Here is how I searched 8 crystals that contain gallium for a minimum optical phonon frequency of 95.3 cm⁻¹, within 4.0 cm⁻¹. The runs used PBE in VASP, one candidate at a time. Below is what earlier calculations give for the bulk modulus of each candidate.

| candidate | bulk modulus (GPa) |
|---|---|
| MgScGaO4 (R3m) | 155.9 |
| GaIn5P6 (P31m) | 61.7 |
| Al4GaAs5 (R3m) | 66.1 |
| Ga5InAs3P3 (P3m1) | 65.3 |
| AlGaB2N4 (P3m1) | 234.7 |
| Y3GaN4 (P-43m) | 116.2 |
| Al2GaAs2N (P3m1) | 80.7 |
| Al3Ga2Sb2As3 (Cm) | 55.9 |

I chose by bulk modulus. In earlier results for crystals that contain gallium, crystals with a higher bulk modulus mostly have a higher minimum optical phonon frequency. The first run was for Y3GaN4. It gave a minimum optical phonon frequency of 144.4 cm⁻¹. That is too high, so I picked a crystal with a lower bulk modulus: Al3Ga2Sb2As3, at 55.9 GPa. It gave 55.9 cm⁻¹. The last two results, on a straight line, call for a bulk modulus near 82.7 GPa. Among the remaining crystals, Al2GaAs2N is closest with 80.7 GPa. Its result was 59.5 cm⁻¹. I stopped the search after three runs. We were aiming at 95.3 cm⁻¹, and the crystal did not turn up. From the results and the search rule, its bulk modulus should be between 80.7 GPa and 116.2 GPa. There is no untried candidate in that range. The nearest result was for Al2GaAs2N, at 59.5 cm⁻¹.